Among 10 crystals of space group R3m, the one with a maximum zone-centre phonon frequency without LO shift of 563.1 cm⁻¹, within 50.0 cm⁻¹, was sought. The maximum zone-centre phonon frequency without LO shift was calculated for one candidate at a time with PBE in VASP. Values of the volume per atom, obtained in earlier calculations, are available for all candidates and are listed below.

| candidate | volume per atom (Å³) |
|---|---|
| AlAuAsBr | 26.8 |
| Si6SnC | 19.1 |
| GeSnS2 | 23.1 |
| KNO3 | 16.6 |
| Hg5Te3Se2 | 34.4 |
| ZnCdSeS | 24.8 |
| NaNO3 | 12.9 |
| ZrHfNi2Sn2 | 19.2 |
| LiNO3 | 12.6 |
| Al4GaSb2As3 | 26.1 |

Earlier results for crystals of space group R3m show that those with a larger volume per atom mostly have a lower maximum zone-centre phonon frequency without LO shift. This relation was used to guide the choice of candidates.

First, Hg5Te3Se2 was calculated, yielding a maximum zone-centre phonon frequency without LO shift of 150.9 cm⁻¹.

This result is too low, so a candidate with a smaller volume per atom was taken next: Al4GaSb2As3, with a volume per atom of 26.1 Å³. It gave 358.9 cm⁻¹.

Drawing a straight line through the last two results gives a volume per atom of about 18.0 Å³. Calculation of Si6SnC, the nearest remaining candidate at 19.1 Å³, yielded 544.2 cm⁻¹.

The search was accordingly concluded, this crystal being the one that was looked for.